The question was which of 9 sheets that contain scandium had an ionisation energy of 6.2 eV, within 0.1 eV. The ionisation energy was calculated with r2SCAN in VASP, one candidate at a time. For each candidate, the band gap was available from previous calculations, as the table shows.

| candidate | band gap (eV) |
|---|---|
| Sc2Pb2S5 | 0.9 |
| Sc4Te3Se3 | 0.8 |
| Sc2GeTe4 | 1.1 |
| Sc2Ge2S5 | 1.2 |
| Sc2TeSe2 | 0.9 |
| ScFeCl6 | 1.6 |
| Sc2Sn2S5 | 0.3 |
| Sc6Te4Se4S | 0.8 |
| ScCl3 | 4.4 |

Earlier results for sheets that contain scandium had shown that those with a larger band gap mostly had a higher ionisation energy, and this guided the choice. A first calculation, for Sc2GeTe4, gave an ionisation energy of 5.6 eV. The result fell short of the target, and a candidate with a larger band gap was chosen, ScFeCl6 at 1.6 eV. This gave 8.1 eV. A linear estimate from the last two results placed the target near a band gap of 1.2 eV. The closest remaining candidate was Sc2Ge2S5, with 1.2 eV, which gave 6.2 eV. The crystal examined last was accordingly the one being looked for.